The aim is to find, among 8 crystals of space group C2 that contain arsenic, a crystal whose density is 4.56 g/cm³, to within 0.20 g/cm³. Candidates are calculated one after the other using PBE in SIESTA.

Each candidate's mean atomic mass is already available, as listed here.

```json
[
  {"candidate": "TaAlAs", "mean atomic mass (u)": 94.28},
  {"candidate": "Al3InAs2P2", "mean atomic mass (u)": 50.94},
  {"candidate": "In3As2P", "mean atomic mass (u)": 87.55},
  {"candidate": "Ta2AsPO10", "mean atomic mass (u)": 44.84},
  {"candidate": "TaGaAs", "mean atomic mass (u)": 108.53},
  {"candidate": "Sb2AsPO10", "mean atomic mass (u)": 36.39},
  {"candidate": "Ga4In4Sb3As3P2", "mean atomic mass (u)": 86.89},
  {"candidate": "Al2GaIn2As5", "mean atomic mass (u)": 72.79}
]
```

The choice here is guided by earlier results for crystals of space group C2 that contain arsenic, where a higher mean atomic mass has mostly come with a higher density.

1. The first crystal calculated is TaGaAs. Its density is 10.78 g/cm³.
2. That is above the target. Next comes Al3InAs2P2, with a lower mean atomic mass of 50.94 u, and it gives 3.58 g/cm³.
3. That is too low, so the next candidate has a higher mean atomic mass: Ga4In4Sb3As3P2, with 86.89 u. It gives 5.07 g/cm³.
4. A linear estimate from the last two results points to a mean atomic mass of about 74.58 u. Al2GaIn2As5, at 72.79 u, is the nearest of those left, and its result is 4.61 g/cm³.

The result falls within the tolerance, so this crystal is the answer and no more candidates need checking.